# Selecting from crystals of two elements by volume per atom

Sought is the one among 13 crystals of two elements whose volume per atom equals 15.0 Å³ within 0.5 Å³. Each candidate is calculated in turn with LDA using Quantum ESPRESSO 7.5.

Already available for all candidates is the mean atomic mass, listed here.

| candidate | mean atomic mass (u) |
|---|---|
| GaN (NiAs type) | 41.9 |
| Hf2Ni (antifluorite) | 138.6 |
| GeC (zinc blende) | 42.3 |
| LaC2 (I4/mmm) | 54.3 |
| LaCu (CsCl type) | 101.2 |
| AlIn (P4/mmm) | 70.9 |
| ZrN (zinc blende) | 52.6 |
| CaF2 (fluorite) | 26.0 |
| MgTl3 (P6_3/mmc) | 159.4 |
| Al3Ni5 (Cmmm) | 46.8 |
| InNi3 (I4/mmm) | 72.7 |
| MoB (I4_1/amd) | 53.4 |
| NbV (CsCl type) | 71.9 |

For crystals of two elements, earlier results point to a trend: a higher mean atomic mass mostly comes with a larger volume per atom. The choice of candidates follows it.

The first candidate is AlIn, with a volume per atom of 20.6 Å³. Since the result is too high, the next candidate has a lower mean atomic mass. GaN, with 41.9 u, gives 9.4 Å³. According to a straight line through the last two results, the target corresponds to a mean atomic mass near 56.4 u. LaC2, whose mean atomic mass of 54.3 u is closest among those left, yields 16.1 Å³. The last two results, joined by a straight line, point to a mean atomic mass of about 52.3 u. Taking ZrN (52.6 u), the closest remaining, gives 14.7 Å³. That is close enough to 15.0 Å³, so the search stops after four runs.